Reaching a target birefringence in NaNO3 (R-3c) by adjusting the pressure

Using PBE in VASP, we look for the pressure that brings the birefringence of NaNO3 (R-3c) to -0.2458, with a tolerance of 0.0010. The available settings are limited to 0, 1.5, 3 and 6 GPa.

Starting at 0 GPa, the result is -0.2248. The first run already used a setting at one end of the range, and its result came out too high. That leaves only the settings on one side, so the next run uses 3 GPa, which gives -0.2376. The last two runs, joined by a straight line, put the target at roughly 4.9 GPa. At 6 GPa, the closest setting to that, the result is -0.2465. This lies within the tolerance around the target of -0.2458, and the search stops after three runs.

The table below lists all the runs described above, in the order in which they were made.

| pressure (GPa) | birefringence, extraordinary less ordinary index |
|---|---|
| 0 | −0.2248 |
| 3 | −0.2376 |
| 6 | −0.2465 |